The goal is the strain along [111] under uniaxial stress at which TaCu3Se4 (P-43m) has a volume per atom of 22.12 Å³, to within 0.01 Å³. Runs use PBEsol in the unnamed plane-wave code. The calculations can be run at 0, +0.8, +1.6 and +2.4 % and at no other settings.

We start at 0 % and obtain 21.89 Å³. Stretching a crystal usually gives it more volume. With the value so far too low, the search continues at +0.8 %, which yields 21.96 Å³. A straight line through the last two runs reaches the target at about +2.63 %. The nearest available setting is +2.4 %, which gives 22.12 Å³. This is within the tolerance, so the search ends.